Using the biaxial strain in the (001) plane to bring the volume per atom of InCuAu (Cmcm) to a chosen value

What we set out to find was the biaxial strain in the (001) plane that brought the volume per atom of InCuAu (Cmcm) to 17.81 Å³ within 0.03 Å³, using PBE calculations in GPAW. Only the settings -2, -1, 0, +1 and +2 % are admissible for the calculations.

We opened with a run at -2 %. It returned 17.31 Å³. Since stretching a crystal usually gives it more volume, and our value was too low, we went to 0 % next. It came out at 17.65 Å³. The linear estimate from the last two runs put the target at about +0.9 %, so we went to +1 %, the nearest available setting. That gave 17.80 Å³. That was within the tolerance, so we stopped there.